Which of 9 crystals of space group Pmm2 that contain arsenic has a maximum zone-centre phonon frequency without LO shift of 242 cm⁻¹, within 10 cm⁻¹? I calculate the maximum zone-centre phonon frequency without LO shift with PET-OMat-S in UPET, one candidate at a time.

Here is the volume per atom of each candidate, as known from previous calculations.

```
candidate    volume per atom (Å³)
Al4As3P                    22.836
Al3Ga3As2P4                21.756
TaNb3As2N2                 14.408
GaIn3Sb2AsP                30.557
Nb4AsP3                    16.594
In4B4Sb5As3                24.209
In4As3P                    28.827
GaIn3Sb2As2                31.436
Al5InAs4P2                 23.485
```

To pick candidates, I rely on what earlier results show for crystals of space group Pmm2 that contain arsenic: those with a larger volume per atom mostly have a lower maximum zone-centre phonon frequency without LO shift. Starting with Al5InAs4P2, I find 423 cm⁻¹. Since the value is too high, I move to GaIn3Sb2As2, whose volume per atom is larger at 31.436 Å³. The result is 210 cm⁻¹. A straight line through the last two results puts the target at a volume per atom of about 30.241 Å³. Of the candidates left, GaIn3Sb2AsP comes nearest (30.557 Å³), and it gives 284 cm⁻¹. At this point I have to report that the search found nothing. From the rule I followed and the results collected, the volume per atom of the wanted crystal should lie between 30.557 Å³ and 31.436 Å³. No candidate still on my list has a volume per atom in that range. For comparison, the closest result was GaIn3Sb2As2's, 210 cm⁻¹.